Which of 10 crystals that contain phosphorus has a density of 2.1 g/cm³, within 0.2 g/cm³? The density is calculated with SevenNet-0 in SevenNet, one candidate at a time.

The candidates and their known mean atomic masses are listed here.

```
candidate   structure  mean atomic mass (u)
Mg3P2           Pn-3m                  27.0
La2Pd4AsP3       Amm2                  87.1
InAgPCl         P-6m2                  72.3
Mg2Ge2As3P         C2                  56.2
Al3As2P          P3m1                  43.6
Mn3Co4WP4          Pm                  59.0
Ga3As2P          Imm2                  65.0
AlGaSbP          P3m1                  62.4
TaNbAsP          Imm2                  94.9
Al8SbP7            Cm                  34.7
```

The choice is guided by earlier results for crystals that contain phosphorus. In these, a higher mean atomic mass mostly accompanies a higher density.

1. Al8SbP7 is calculated first and gives a density of 2.7 g/cm³.
2. Since the value is too high, the search moves to a lower mean atomic mass. Mg3P2, with 27.0 u, gives 2.0 g/cm³.

The result matches the target of 2.1 g/cm³ within the tolerance. This crystal is the one looked for.